The question to be answered is at which biaxial strain in the (11-20) plane the in-plane stress of LaLuO3 (P3m1) reaches -2.217 GPa, within 0.200 GPa. It is answered by calculations with PET-OMat-S in UPET. It is assumed that runs are possible at -1.6, -0.8, +0.8 and +1.6 % and at no other settings.

First, the calculation is carried out at +1.6 %. The result is 1.999 GPa. It is known that more stretching needs more tensile stress. With the current value too high, the setting is therefore moved to +0.8 %, and 0.991 GPa is obtained. From a linear estimate based on the last two results, the target should be reached near -1.75 %. The run is therefore made at -1.6 %, the closest setting available, and -2.292 GPa is obtained. This is within the tolerance, and the search is ended.